Let us ask at what biaxial strain in its plane the mean nearest-neighbour distance of BiSbI6 (single layer) equals 3.022 Å, allowing a tolerance of 0.001 Å. The answer comes from calculations with PBEsol, made in GPAW. Only a discrete set of settings can be examined here, namely -0.8, 0, +0.8 and +1.6 %.

The search starts at +1.6 %, where the calculation gives 3.027 Å.

The value so far is too high. Since stretching a crystal usually moves its atoms apart, the next setting lies on the side that corrects this, and it is +0.8 %. It gives 3.025 Å.

The direction was right but the distance too small. The next run, at -0.8 %, gives 3.019 Å.

A straight line through the last two points meets the target at about 0.00 %. The nearest available setting, 0 %, yields 3.022 Å.

The target of 3.022 Å is thus met within the tolerance, and the search ends.

For reference, the runs are gathered below in the sequence in which they were performed.

| strain (%) | mean nearest-neighbour distance (Å) |
|---|---|
| 1.6 | 3.027 |
| 0.8 | 3.025 |
| -0.8 | 3.019 |
| 0 | 3.022 |